Sought: a crystal among 11 crystals that contain gallium whose longitudinal speed of sound is 4.434 km/s, within 0.090 km/s. The longitudinal speed of sound is obtained with PET-OMat-S in UPET, for one candidate at a time.

For all candidates, the mean atomic mass is known beforehand. The values are listed below.

| candidate | structure | mean atomic mass (u) |
|---|---|---|
| Li18Ga5Si3 | P3m1 | 21.5 |
| AlGaAsN | Pm | 46.4 |
| AlGa4InSb6 | Cm | 95.9 |
| Ga3In3SbAs2P3 | Pm | 76.5 |
| Al3Ga2As2P3 | R3m | 46.3 |
| GaFeCo2 | Heusler | 60.9 |
| GaIn3Sb2AsP | Pm | 95.4 |
| Sc2Al2GaN5 | Imm2 | 28.4 |
| Mn5Ga3 | P6_3/mcm | 60.5 |
| Ga3As2P | P3m1 | 65.0 |
| Ga5Sb2As2P | R3m | 77.3 |

For crystals that contain gallium, earlier results indicate that the longitudinal speed of sound mostly falls as the mean atomic mass rises. Candidates were therefore chosen on this basis.

1. First, GaFeCo2 is calculated, giving a longitudinal speed of sound of 5.956 km/s.
2. A crystal with a higher mean atomic mass is required, as the last value is too high. AlGa4InSb6, whose mean atomic mass is 95.9 u, yields 3.860 km/s.
3. Since the value is too low, a candidate with a lower mean atomic mass is chosen. Ga5Sb2As2P (77.3 u) gives 4.431 km/s.

A value of 4.431 km/s is obtained for Ga5Sb2As2P, which meets the target after three runs.